Among 15 crystals of two elements, the one with a transverse speed of sound of 7.72 km/s, within 0.20 km/s, was sought. The transverse speed of sound was calculated for one candidate at a time with r2SCAN+SOC in VASP. Values of the volume per atom, obtained in earlier calculations, are available for all candidates and are listed below.

```
candidate             volume per atom (Å³)
YBi (rock salt)                      31.47
ScN (rock salt)                      11.45
InSb (wurtzite)                      35.26
TaAs (I4_1md)                        17.41
ScIn3 (Cu3Au type)                   22.71
TaP (I4_1md)                         15.77
Mg2Si (antifluorite)                 21.12
Ge3As4 (P-43m)                       23.32
InN (rock salt)                      12.67
AlN (rock salt)                       8.21
YSb (rock salt)                      29.94
YPt3 (Cu3Au type)                    17.21
ScAl3 (Cu3Au type)                   17.05
ScF3 (ReO3 type)                     16.51
AlF3 (ReO3 type)                     11.59
```

Earlier results for crystals of two elements show that those with a larger volume per atom mostly have a lower transverse speed of sound. This relation was used to guide the choice of candidates. For YPt3, the first candidate, the calculation gave 2.20 km/s. Too low a result led to the choice of a crystal with a smaller volume per atom, namely AlN (8.21 Å³), which yielded 7.66 km/s. This crystal was therefore identified as the one sought, after two runs.